On the biaxial strain in its plane required for a given band gap of WTeSe (single layer)

For WTeSe (single layer), the biaxial strain in its plane is sought at which the band gap comes to 0.780 eV, within 0.030 eV. Each run is a calculation with PBEsol in VASP 6.6.1. The set of settings at which calculations were possible is limited to 0, +1.2, +2.4 and +4.8 %.

The first calculation, at 0 %, gives 1.466 eV.

A value that is too high at an extreme setting leaves only one direction open. Accordingly, +2.4 % was examined next, and it gave 1.211 eV.

The direction was correct but the step too small. A further run at +4.8 % yields 0.782 eV.

This lies within the tolerance around the target of 0.780 eV, and the search ends after three runs.